At which biaxial strain in the (001) plane does the mean nearest-neighbour distance of W2Mo2SeS7 (Pm) come to 2.4055 Å? The tolerance is 0.0005 Å. Runs are done with MACE-MPA-0+D3(BJ) in MACE 0.3.16. Calculations can be done for -1.5, -1, -0.5 and 0 % and for no other settings.

First setting 0 %. The value comes out as 2.4121 Å.

Stretching a crystal usually moves its atoms apart. The value so far is too high. So -0.5 % is tried next. It gives 2.4089 Å.

The last two points on a straight line give about -1.03 % for the target. The run goes to -1 %, the nearest option, and gives 2.4057 Å.

The value is within the tolerance. The target was 2.4055 Å. Runs made: three runs.